I ask which of 15 aluminium-doped crystals has a substitution energy of −1.690 eV, within 0.100 eV, and calculate the substitution energy one candidate at a time with r2SCAN in VASP 6.6.1.

For each candidate, earlier calculations provide the change in volume per atom, which I list below.

```
candidate  crystal structure                      defect  change in volume (%)
SiSnC2                   R3m  Al-doped, cell of 28 atoms                 −2.19
Si13Ge3                   Cm  Al-doped, cell of 32 atoms                  0.78
LuInAu2              Heusler  Al-doped, cell of 32 atoms                 −0.89
SiGe3                   P3m1  Al-doped, cell of 36 atoms                  0.41
Si3Ge3C2                P3m1  Al-doped, cell of 32 atoms                 −0.07
V6SiAs                  Pm-3  Al-doped, cell of 32 atoms                  0.59
Si5Ge7                    R3  Al-doped, cell of 24 atoms                  0.97
Ag                       fcc  Al-doped, cell of 27 atoms                 −0.35
BeCo               CsCl type  Al-doped, cell of 32 atoms                  2.97
Si3C                    P3m1  Al-doped, cell of 32 atoms                  5.62
SiGe5                   C2/m  Al-doped, cell of 24 atoms                  0.44
Si4GeC                  P3m1  Al-doped, cell of 24 atoms                 −0.60
Y2ScInN4                 R3m  Al-doped, cell of 32 atoms                 −1.97
Si2Ge3Sn              Pmn2_1  Al-doped, cell of 24 atoms                  0.87
Si5Pb                   P3m1  Al-doped, cell of 24 atoms                 −2.47
```

Among aluminium-doped crystals, a larger change in volume per atom has mostly gone with a higher substitution energy in earlier results, and I rely on this to choose among the candidates.

A first calculation for Al-doped SiSnC2 yields −1.943 eV. The value lies below the target, so I select Al-doped Y2ScInN4, with a larger change in volume per atom of −1.97 %. I find −1.653 eV. I therefore take this crystal as the one I was looking for, since its result meets the target within the tolerance. In total I made two runs.